We had 12 films that contain tungsten and wanted one with a surface energy of 3.73 J/m², give or take 0.08 J/m². Each candidate took its own r2SCAN calculation in the unnamed code, one after the other. Earlier calculations had already given us the mean nearest-neighbour distance of all the candidates. They are listed here.

```
candidate        crystal structure    film  mean nearest-neighbour distance (Å)
TaW(100)                      Cmmm  11.2 Å                                 2.70
TiW7(010)                     Cmmm   6.7 Å                                 2.69
In2WO6(001)               P4_2/mnm  14.5 Å                                 1.96
Zr2WSi2(100)                P4/mbm   6.7 Å                                 2.59
WP2(010)                    Cmc2_1  11.1 Å                                 2.28
V4W3(101)                   I4/mmm   9.1 Å                                 2.54
NbWO4(010)                    Cmmm   7.0 Å                                 1.95
WO2(100)                    rutile  12.5 Å                                 1.93
TaWN2(100)                    Imm2   5.8 Å                                 2.09
W2MoSi6(100)                  C2/m   7.8 Å                                 2.52
VWN2(100)                     Imm2   7.0 Å                                 2.04
V3Al2WC2(11-20)               P3m1   4.4 Å                                 2.12
```

The choice was guided by earlier results for films that contain tungsten, where those with a larger mean nearest-neighbour distance mostly also had a higher surface energy.

We picked V3Al2WC2(11-20) to start with, and it came out at 2.78 J/m².

It was too low, so we went for a crystal with a larger mean nearest-neighbour distance. That was W2MoSi6(100), at 2.52 Å, and it came out at 2.56 J/m².

The result for W2MoSi6(100) moved away from the target, against the rule of thumb, so mean nearest-neighbour distance was not all that mattered. We went on with the search. To bring the value up, the next pick had a larger mean nearest-neighbour distance. It was TaW(100), whose mean nearest-neighbour distance was 2.70 Å, and the result was 3.72 J/m².

That matched 3.73 J/m², which made this the crystal we had been after.